This section seeks the pressure for which Hf3Nb2C5 (R-3m) attains a density of 10.98 g/cm³, allowing a deviation of 0.02 g/cm³. The density is calculated with r2SCAN using VASP. Runs were possible at 0, 2.5, 5 and 10 GPa only, and the discussion below is confined to these settings.

A first run is made at 0 GPa, yielding 10.89 g/cm³. At 5 GPa, the calculation gives 11.08 g/cm³. This setting was selected because the preceding value was too low and because pressure raises the density. Linear estimation from the two latest runs suggests a setting of about 2.4 GPa. The nearest available choice, 2.5 GPa, is calculated next and yields 10.99 g/cm³. With this result, the target of 10.98 g/cm³ is met within the tolerance, and the search concludes after three runs.